### Sr2BrN (R-3m): density against share of Sr replaced by Ca

The target is a density of 3.90 g/cm³ for Sr2BrN (R-3m), within 0.05 g/cm³. The setting to vary is the share of Sr replaced by Ca. Each run uses PBEsol in VASP. Runs are possible only at 0, 25, 50, 75 and 100 %.

Start at 50 %. The result is 4.17 g/cm³. Too high. One point cannot show the direction. We try 100 % and get 3.64 g/cm³. A linear estimate from the last two runs gives about 75 %. The closest setting we can use is 75 %. The result is 3.93 g/cm³. The result is close enough to 3.90 g/cm³. The search ends after three runs.

The table below lists all runs in the order in which they were made.

```
share replaced (%)  density (g/cm³)
50                             4.17
100                            3.64
75                             3.93
```